The question here is which share of Rb replaced by Cs brings the lattice parameter a of Rb2PdC2 (P-3m1) to 5.33 Å within 0.01 Å. It is answered with PET-OMAD-S calculations in UPET. The choice is limited to 0, 25, 50, 75 and 100 %, because runs were possible only at these settings.

A first run at 75 % results in 5.52 Å. The value is too high. Since a single run does not show the direction, a second run follows at 50 %, giving 5.46 Å.

Going in the same direction, the next run is at 25 %, since the last step was not large enough. The result is 5.39 Å. A linear estimate based on the last two runs points to about 4 %. We therefore run at 0 %, the closest available setting, and obtain 5.33 Å. The difference from the target is within the tolerance, and the search was complete after four runs.